Calculations with PBE in Quantum ESPRESSO were used to establish the pressure at which MgGeO3 (R32) attained a volume per atom of 9.91 Å³, with a tolerance of 0.02 Å³. The grid of settings comprised 0, 2, 4 and 8 GPa only.

At 0 GPa, the initial calculation yielded 10.02 Å³. The result was too high. It is known that pressure lowers the volume per atom. The search therefore moved to 4 GPa, and this run gave 9.79 Å³. According to a linear estimate based on the last two runs, the target lay at about 1.9 GPa. The next run was therefore made at 2 GPa, giving 9.90 Å³. With this result inside the tolerance, the search ended.